A target ionisation energy among films that contain magnesium

Target: an ionisation energy of 7.184 eV, within 0.100 eV, among 12 films that contain magnesium. Each candidate is calculated in turn using LDA in VASP. Structures come from an earlier relaxation with PBEsol.

Earlier calculations supply the band gap for the candidates, tabulated here.

```
candidate,crystal structure,film,band gap (eV)
MgTa2O6(100),P4_2/mnm,9.5 Å,3.3
Mg3ZnO4(110),P4/mmm,10.6 Å,2.5
MgZnSe2(11-20),P3m1,8.2 Å,2.3
CaMgSi(001),Pnma,4.1 Å,0.4
Mg2AsI(11-20),P3m1,6.2 Å,0.7
MgSnO3(11-20),R-3,5.3 Å,2.0
MgZnHgTe3(100),Imm2,11.2 Å,1.1
MgGeO3(100),Pnma,10.3 Å,2.1
MgZnTe2(110),–,"11 Å, Te at the surface",2.0
MgSnO2(010),P2_1/m,3.5 Å,1.7
MgZnO2(10-10),R-3m,5.2 Å,0.6
MgO(110),rock salt,11.9 Å,2.1
```

The choice is guided by earlier results for films that contain magnesium: where the band gap is larger, the ionisation energy is mostly higher too.

Candidate one is Mg2AsI(11-20): 5.059 eV. That is too low. The next candidate has a larger band gap: MgSnO3(11-20) (2.0 eV), which gives 7.169 eV. This crystal is the one sought, and the search ends.